At which pressure does the density of NbInS4 (Cmmm) come to 4.32 g/cm³, within 0.02 g/cm³? This is found out here by a series of calculations with PBEsol, carried out in CP2K. For this question, the settings at which runs can be carried out are 0, 2, 4, 6 and 8 GPa, and no others.

At 0 GPa, the first run gives 4.21 g/cm³.

The result obtained so far is too low. This can be corrected by using the fact that pressure raises the density. On that basis 2 GPa is chosen, giving 4.32 g/cm³. The difference from the target, 4.32 g/cm³, is now within the tolerance, so the search can be ended.